Our aim is a density of 5.915 g/cm³ for Cd2HgSeS2 (P3m1), within 0.010 g/cm³. The setting to vary is the pressure, and each run is a PBE calculation in VASP. Runs can be done at 0, 0.5, 1, 1.5 and 2 GPa, but not at any setting in between or beyond.

We start at 0 GPa and get 5.694 g/cm³. Physics helps here: pressure raises the density. As the current value is too low, we move to 0.5 GPa. The result is 5.751 g/cm³. A linear estimate from the last two runs points to about 1.94 GPa. We use 2 GPa, the nearest setting we can run, and obtain 5.910 g/cm³. This run at 2 GPa, with 5.910 g/cm³, is close enough to 5.915 g/cm³, and the search ends here after three runs.